Screening crystals of space group Pm for a target mean nearest-neighbour distance

To find a mean nearest-neighbour distance of 2.6416 Å within 0.0200 Å among 9 crystals of space group Pm, we calculated the candidates one at a time with r2SCAN in VASP.

The table below gives the known mean atomic mass of each candidate.

```json
[
  {"candidate": "Cd2Pb2TeSe2S", "mean atomic mass (u)": 119.60},
  {"candidate": "Al2GaInP4", "mean atomic mass (u)": 45.30},
  {"candidate": "Ta2W2Si7Ge", "mean atomic mass (u)": 83.23},
  {"candidate": "HfW2SnO10", "mean atomic mass (u)": 58.92},
  {"candidate": "Al2In2AsN3", "mean atomic mass (u)": 50.07},
  {"candidate": "ZnCdBi4O12", "mean atomic mass (u)": 66.98},
  {"candidate": "W3MoSi6Ge2", "mean atomic mass (u)": 80.10},
  {"candidate": "Pt2Te3Se", "mean atomic mass (u)": 141.99},
  {"candidate": "Pt2Ir2Si3Ge", "mean atomic mass (u)": 116.44}
]
```

The choice is guided by earlier results for crystals of space group Pm, where the mean nearest-neighbour distance is mostly larger when the mean atomic mass is higher.

1. First up is Al2GaInP4. Its mean nearest-neighbour distance comes out at 2.3821 Å.
2. Since that is too low, we pick W3MoSi6Ge2, whose mean atomic mass is higher at 80.10 u. Its result is 2.5911 Å.
3. A straight line through the last two results puts the target at a mean atomic mass of about 88.51 u. Of the crystals left, Ta2W2Si7Ge comes nearest (83.23 u) and gives 2.6295 Å.

This is the crystal the search was after, found after three runs.